# Searching crystals of space group P-3m1 that contain palladium for a chosen shear modulus

Using EAM in LAMMPS, we calculate the shear modulus of 9 crystals of space group P-3m1 that contain palladium one at a time until one reaches 48 GPa, within 1 GPa. The table lists the mean nearest-neighbour distance of every candidate, taken from earlier calculations.

| candidate | mean nearest-neighbour distance (Å) |
|---|---|
| FeNi4Pd | 2.5096 |
| Co3Pd2 | 2.5464 |
| Ni2Pd | 2.5278 |
| NiPd | 2.5658 |
| Co5Pd | 2.5066 |
| Ni3Pd | 2.5289 |
| FePd | 2.5987 |
| Fe3Co2Pd | 2.4664 |
| Fe5Pd | 2.5630 |

Among crystals of space group P-3m1 that contain palladium, a larger mean nearest-neighbour distance mostly goes with a lower shear modulus, according to earlier results. This guides our next pick.

We start with Fe3Co2Pd, whose shear modulus comes out at 62 GPa.

Too high. A larger mean nearest-neighbour distance should help, so we try Ni3Pd (2.5289 Å) and get 55 GPa.

Joining the last two results with a straight line, we expect the target near a mean nearest-neighbour distance of 2.5914 Å. The nearest candidate left is FePd, with 2.5987 Å. It yields 47 GPa.

This crystal meets the requirement, and we end the search.